Target: a density of states near the Fermi level of 0.37 states/eV per atom, within 0.01 states/eV per atom. Candidates: 8 crystals that contain carbon. Each is calculated in turn with AM05 in Elk 10.4.9. The crystal structures were relaxed beforehand with PBE. Candidates with their known mean atomic mass:

| candidate | structure | mean atomic mass (u) |
|---|---|---|
| NbC | rock salt | 52.46 |
| MgNi3C | Pm-3m | 42.48 |
| TiNbC2 | P4/mmm | 41.20 |
| TiTaC2 | P4/mmm | 63.21 |
| GaBC | P-6m2 | 30.85 |
| HfTiC2 | P4/mmm | 62.59 |
| TiVC2 | P4/mmm | 30.71 |
| HfC | rock salt | 95.25 |

Among crystals that contain carbon, a higher mean atomic mass has mostly gone with a lower density of states near the Fermi level in earlier results. The choice follows this trend.

1. For TiTaC2, the first candidate, the density of states near the Fermi level comes out as 0.30 states/eV per atom.
2. The last result is too low. A lower mean atomic mass points to NbC (52.46 u), which gives 0.37 states/eV per atom.

That matches 0.37 states/eV per atom within the tolerance. The search stops after two runs.